### A target ionisation energy: choosing among films with (100) faces

The task: among 11 films with (100) faces, find one with an ionisation energy of 7.04 eV, within 0.10 eV. Each candidate takes an HSE06@PBE calculation in GPAW 26.7.0, run one after another. The crystal structures were relaxed beforehand with another method, PBE. Here is the band gap of each candidate, as found in earlier calculations.

```json
[
  {"candidate": "Al2Ga3As5(100)", "crystal structure": "Imm2", "film": "8.1 Å", "band gap (eV)": 1.75},
  {"candidate": "RbAlO2(100)", "crystal structure": "Pna2_1", "film": "8.5 Å", "band gap (eV)": 3.74},
  {"candidate": "ZnSnO3(100)", "crystal structure": "C2/m", "film": "6.3 Å", "band gap (eV)": 2.21},
  {"candidate": "Si4GeSn(100)", "crystal structure": "Imm2", "film": "8.1 Å, H-capped", "band gap (eV)": 1.58},
  {"candidate": "AlGa2Sb3(100)", "crystal structure": "Imm2", "film": "6.6 Å", "band gap (eV)": 0.64},
  {"candidate": "Al2InP3(100)", "crystal structure": "Imm2", "film": "8.0 Å", "band gap (eV)": 2.25},
  {"candidate": "LiSiNO(100)", "crystal structure": "Pca2_1", "film": "13.1 Å", "band gap (eV)": 5.07},
  {"candidate": "GaAlAs2(100)", "crystal structure": "P-4m2", "film": "14.3 Å", "band gap (eV)": 1.51},
  {"candidate": "Al3As2N(100)", "crystal structure": "I-4m2", "film": "9.4 Å", "band gap (eV)": 1.18},
  {"candidate": "NaLiC2(100)", "crystal structure": "Imm2", "film": "6.1 Å", "band gap (eV)": 4.45},
  {"candidate": "BaClF(100)", "crystal structure": "P4/nmm", "film": "8.9 Å", "band gap (eV)": 6.38}
]
```

Earlier results show a rule for films with (100) faces: if the band gap is larger, the ionisation energy is mostly higher too. The choice follows this rule.

First comes RbAlO2(100): 4.40 eV.

Too low. We pick a crystal with a larger band gap, BaClF(100) (6.38 eV), and get 7.42 eV.

This lies above the target. A crystal with a smaller band gap comes next, namely LiSiNO(100) (5.07 eV), and the result is 7.00 eV.

This crystal meets the target within the tolerance, and the search ends after three runs.